Among 10 crystals that contain zirconium, a crystal with a volume per atom of 13.33 Å³, within 0.40 Å³, is sought. The candidates are calculated individually with TM in VASP. Known values of mean atomic mass for the candidates are listed in the following table.

\begin{tabular}{lrr}
\hline
candidate & structure & mean atomic mass (u) \\
\hline
ZrTaCo4Si4 & Cmmm & 62.0 \\
ZrHfTiN3 & Imm2 & 59.9 \\
Zr5Se4 & I4/m & 85.8 \\
Ba2ZrTiS6 & Fm-3m & 60.6 \\
ZrHfO4 & I4\_1/a & 55.6 \\
ZrTiPb2O6 & P4/mmm & 64.9 \\
ZrNb3CN3 & Amm2 & 53.0 \\
BaZrO3 & cubic perovskite & 55.3 \\
Zr3C2 & R-3m & 59.5 \\
ZrMo3CN3 & Amm2 & 54.1 \\
\hline
\end{tabular}

Previous calculations on crystals that contain zirconium show that a larger volume per atom is mostly found together with a higher mean atomic mass. The next candidate is chosen with this in mind.

Calculation begins with ZrHfTiN3, which gives 11.09 Å³.

Being too low, the last result points to a higher mean atomic mass. ZrTaCo4Si4, with 62.0 u, is calculated next and gives 12.77 Å³.

The value lies below the target. Moving to a higher mean atomic mass, the next choice is ZrTiPb2O6 (mean atomic mass: 64.9 u), with the result 13.40 Å³.

This crystal therefore meets the requirement, and the search concludes after three runs.